Locating a chosen mean nearest-neighbour distance among crystals of space group P4mm

We ask which of 11 crystals of space group P4mm has a mean nearest-neighbour distance of 2.02 Å, within 0.03 Å. We compute the mean nearest-neighbour distance for one candidate at a time with MACE-MPA-0 in MACE 0.3.16.

We list the candidates together with their known mean atomic masses.

| candidate | mean atomic mass (u) |
|---|---|
| CoCuPtMo9 | 98.4 |
| Au3Pt3W2 | 193.0 |
| Al3NiRhRu | 57.3 |
| Al3Ni2Cu3 | 48.6 |
| Na2Mn2BiAs | 73.3 |
| Mg2In3As3 | 77.2 |
| Mg2Co3Ni3C2 | 42.6 |
| FeCoNiPt | 92.1 |
| Nb2Cr2CN | 52.6 |
| NiPtRu3Si5 | 69.7 |
| Mn3ZnAl5Cu3 | 46.3 |

The choice of candidates follows a trend in earlier results for crystals of space group P4mm. There, a higher mean atomic mass mostly comes with a larger mean nearest-neighbour distance.

1. Mn3ZnAl5Cu3 is calculated first. The result is 2.60 Å.
2. Since the value is above the target, we try Mg2Co3Ni3C2, with a lower mean atomic mass of 42.6 u. This gives 2.04 Å.

This crystal is therefore the one sought, and the search ends.